Targeting a given minimum direct gap within crystals that contain selenium

Target: a minimum direct gap of 0.16 eV within 0.04 eV, among 13 crystals that contain selenium. Each candidate was calculated individually with LDA using FLEUR MaX-R8.1. The calculations used crystal structures that had been relaxed with r2SCAN+D3(BJ).

The following table lists the known mean atomic mass of each candidate.

| candidate | mean atomic mass (u) |
|---|---|
| Sn2SeS3 (Cm) | 69 |
| Bi5AsTe5Se4 (P3m1) | 138 |
| GaSe (P6_3/mmc) | 74 |
| Bi2Te2Se (R-3m) | 150 |
| Ga2TeSe (P6_3mc) | 87 |
| Sn2Se3S (P3m1) | 84 |
| ZrSeS (C2/m) | 67 |
| ZrHfSe2S2 (P3m1) | 82 |
| GeSn3Se8 (P-3m1) | 88 |
| WMoSeS3 (P3m1) | 76 |
| ZrSnSe3S (P3m1) | 80 |
| GaInSeS (R3m) | 74 |
| Al2SeS (P-6m2) | 41 |

The choice of candidates relied on earlier results for crystals that contain selenium, in which the minimum direct gap is mostly smaller where the mean atomic mass is higher. The search starts with GaInSeS, which gives 0.50 eV. The result is too high. The next candidate, GeSn3Se8, has a higher mean atomic mass (88 u) and gives 0.33 eV. To lower the result, a candidate with a higher mean atomic mass was selected: Bi5AsTe5Se4, with 138 u. It gives 0.15 eV. With this result within the tolerance, the search is complete. It required three runs.